### Strain along [001] under uniaxial stress as a handle on the density of BaLaGaO4 (I4mm)

The goal is to find the strain along [001] under uniaxial stress at which the density for BaLaGaO4 (I4mm) comes to 6.58 g/cm³, within 0.01 g/cm³. I ran PBE calculations in VASP at several settings. Runs are limited to -3, -1.5, 0, +1.5 and +3 %, and no other settings are available.

I started at +1.5 % and got 6.60 g/cm³. The current value is too high, and stretching a crystal usually lowers its density. That makes +3 % the sensible next step. It gave 6.55 g/cm³. That's where the search stops, with no setting inside the tolerance. The target, 6.58 g/cm³, lies between what +1.5 % and +3 % give, and those two are neighbours. +1.5 % is the closer of the pair at 6.60 g/cm³, and linear interpolation puts the crossing near +2.1 %.